The following question is considered: which of 11 crystals that contain arsenic has a density of 5.50 g/cm³, within 0.20 g/cm³? The density is obtained with PBEsol in VASP, one candidate after another. Values of the mean atomic mass, known beforehand for every candidate, are collected in the following table.

```
candidate          mean atomic mass (u)
LiAg2As (Heusler)                  74.4
ZnSiSbAs (C2)                      72.5
Ga2In3As5 (R3m)                    85.9
AlInAsN3 (P2_1)                    43.1
Mg3AsP (Cmme)                      35.8
TaNb3AsP3 (Pmm2)                   78.4
Ga6SbAs3P2 (Cm)                    68.9
MgGa2SiAs4 (I-4)                   61.4
Sc2InAs2P (P-6m2)                  64.3
CaLaPd4As4 (C2/m)                  90.4
Mg3Cd3As4 (P-42m)                  71.0
```

For crystals that contain arsenic, a higher mean atomic mass has mostly been found to go with a higher density in earlier results, and the choice of the next candidate is guided accordingly.

The calculation is first performed for MgGa2SiAs4, yielding a density of 4.42 g/cm³.

The value is too low. The next candidate is therefore Mg3Cd3As4, whose mean atomic mass is higher, at 71.0 u, and for which 4.85 g/cm³ is obtained.

A linear estimate from the last two results puts the target at a mean atomic mass of about 85.5 u. The closest remaining candidate is Ga2In3As5 (85.9 u), for which 5.48 g/cm³ is obtained.

The result lies within the tolerance of the target, so this is the crystal that was looked for, and the search is concluded after three runs.